The target is a volume per atom of 26.270 Å³ for K2S3 (Cmc2_1), within 0.010 Å³. The setting to vary is the strain along [100] under uniaxial stress. Each run uses PBEsol in SIESTA. Runs are possible only at 0, +0.8, +1.6 and +2.4 %.

We begin at 0 % and get 26.195 Å³. The value so far is too low. We know that stretching a crystal usually gives it more volume. So the next setting is +1.6 %. It gives 26.366 Å³. From the last two runs, a straight line puts the target at about +0.70 %. The nearest setting is +0.8 %. There we get 26.276 Å³. The result is close enough to 26.270 Å³. The search ends after three runs.